This search covers 12 crystals of space group Cm. The target is a volume per atom of 24.3 Å³, within 0.8 Å³, calculated with r2SCAN in VASP for one candidate at a time.

The mean atomic mass is already known for each candidate and is listed below.

| candidate | mean atomic mass (u) |
|---|---|
| Mg2InCuSe4 | 68 |
| Al3InBP5 | 36 |
| MgCd6Te6Se | 110 |
| Al2Ga5InAs8 | 70 |
| Si18GeSn | 35 |
| LuScC3N6 | 31 |
| BaSrSb2O6 | 56 |
| AlGa2In3Sb6 | 103 |
| Hf4TaNb2C7 | 83 |
| Si4Ge3Pb2C3 | 65 |
| BaSr3Sn2O8 | 55 |
| Zn3HgSe4 | 89 |

Within crystals of space group Cm, earlier data show that crystals with a higher mean atomic mass mostly also have a larger volume per atom. This is used to direct the search.

The first candidate is AlGa2In3Sb6, whose volume per atom comes out as 32.1 Å³. This is too high, so a crystal with a lower mean atomic mass is taken next: Al2Ga5InAs8, whose mean atomic mass is 70 u. It gives 23.4 Å³. As the value is below the target, Hf4TaNb2C7 is tried next, having a higher mean atomic mass (83 u). It yields 11.9 Å³. Contrary to expectation, the result for Hf4TaNb2C7 moved away from the target. This shows that the mean atomic mass alone is not decisive. The search proceeds. As the value is below the target, Zn3HgSe4 is tried next, having a higher mean atomic mass (89 u). It yields 24.4 Å³. This lies within the tolerance of the target, and the crystal is the one looked for. The search ends after four runs.